Search over pressure for a target lattice parameter a in Sr2TiPbO6 (P4/mmm)

The aim is to determine the pressure for which Sr2TiPbO6 (P4/mmm) attains a lattice parameter a of 4.07 Å, within a tolerance of 0.01 Å. The calculations are carried out in VASP 6.6.1 with PBE. Calculations are available only at the following settings: 0, 1.5, 3 and 6 GPa.

Starting at 0 GPa, the value obtained is 4.13 Å.

So far the result is too high. It is known that pressure usually shortens the lattice parameters. The search therefore moves to 3 GPa, which yields 4.10 Å.

A linear estimate based on the last two results places the target near 6.0 GPa. The closest setting that can be used is 6 GPa, and it yields 4.07 Å.

The deviation from the target is within the tolerance, and the search stops here.